The aim is to find, among 13 crystals that contain arsenic, one with a mean nearest-neighbour distance of 1.91 Å (tolerance 0.02 Å). Each candidate is calculated in turn with PBEsol in VASP.

Known values of the mean atomic mass for the candidates:

<table>
<tr><th>candidate</th><th>structure</th><th>mean atomic mass (u)</th></tr>
<tr><td>Zn2Ni2BiAs</td><td>P4mm</td><td>88.7</td></tr>
<tr><td>AlGaB2As4</td><td>P-42m</td><td>52.3</td></tr>
<tr><td>B6As3P2N</td><td>P3m1</td><td>30.5</td></tr>
<tr><td>Al2GaAs2P</td><td>P3m1</td><td>50.8</td></tr>
<tr><td>B4BiAsP2</td><td>Pmm2</td><td>48.6</td></tr>
<tr><td>Zn6AsP3</td><td>R-3m</td><td>56.0</td></tr>
<tr><td>TaAsO4</td><td>Cmmm</td><td>53.3</td></tr>
<tr><td>Ga4As3P</td><td>Pmm2</td><td>66.8</td></tr>
<tr><td>Al2AsP</td><td>Imm2</td><td>40.0</td></tr>
<tr><td>Al3In2As4N</td><td>R3m</td><td>62.4</td></tr>
<tr><td>AlIn2As3</td><td>Cm</td><td>80.2</td></tr>
<tr><td>Ga5InAs6</td><td>R3</td><td>76.1</td></tr>
<tr><td>GaAlAs2</td><td>I-42d</td><td>61.6</td></tr>
</table>

Earlier results show that, for crystals that contain arsenic, the mean nearest-neighbour distance is mostly larger when the mean atomic mass is higher. This guides which candidate comes next.

The search begins with Zn2Ni2BiAs, at 2.56 Å.

Too high. Next is Al2AsP, with the lower mean atomic mass of 40.0 u, giving 2.56 Å.

Since the value is too high, we pick B6As3P2N with its lower mean atomic mass (30.5 u) and obtain 1.91 Å.

The target, 1.91 Å, is met within tolerance, so the search ends with this crystal after three runs.